There are 15 candidates, all crystals of the Cu3Au type. The goal is a bulk modulus of 183.5 GPa, with a tolerance of 6.0 GPa. Calculations use MACE-MPA-0 in MACE 0.3.16, one crystal at a time.

Known values of the mean nearest-neighbour distance, from earlier calculations, are as follows:

```
candidate  mean nearest-neighbour distance (Å)
TaCu3                                   2.7021
Cu3Pd                                   2.6336
NaPb3                                   3.4811
LuAl3                                   2.9671
ScZr3                                   3.1987
TaHg3                                   3.0585
Co3Pt                                   2.5885
AlCu3                                   2.6032
Ni3Cu                                   2.5105
NbPt3                                   2.8273
Fe3Pd                                   2.6389
VPd3                                    2.7658
ZnNi3                                   2.5311
HfAl3                                   2.8799
ZnPt3                                   2.7768
```

For crystals of the Cu3Au type, mean nearest-neighbour distance and bulk modulus tend to move in opposite directions. Earlier results show a larger mean nearest-neighbour distance mostly paired with a lower bulk modulus. This steers the choice.

The first candidate is ZnNi3. Its bulk modulus comes out at 161.7 GPa. Too low. Ni3Cu, with a smaller mean nearest-neighbour distance of 2.5105 Å, comes next. It yields 180.8 GPa. This crystal fits the requirement. No further candidates are needed.